### Tuning the density of AlAgSeS (I2_12_12_1) by biaxial strain in the (001) plane

Here we look for the biaxial strain in the (001) plane at which the density of AlAgSeS (I2_12_12_1) equals 4.66 g/cm³, within 0.01 g/cm³, based on PBEsol calculations in GPAW. Runs are available only at the following settings: -3, -2, -1 and 0 %.

The first calculation is done at −1 % and comes out at 4.60 g/cm³.

At this point the value is too low. We know that stretching a crystal usually lowers its density. Following that, the next choice is −3 %, and the result is 4.66 g/cm³.

The result lies within the tolerance, and the search is finished.